The question was at which biaxial strain in the (001) plane the band gap of MgGeO3 (C2/m) would reach 2.94 eV, within 0.02 eV. Calculations with PBEsol in GPAW were used to answer it. No settings other than -2, -1, 0, +1 and +2 % could be used for the runs.

A first run was made at +2 %. It gave 2.64 eV. The opening run sat at the limit of the available settings and fell short of the target. With every remaining setting lying on one side, 0 % followed and gave 2.85 eV. A linear estimate from the last two runs placed the target near −0.9 %. The run was made at the nearest available setting, −1 %, and gave 2.94 eV. With this value inside the tolerance, the search was complete after three runs.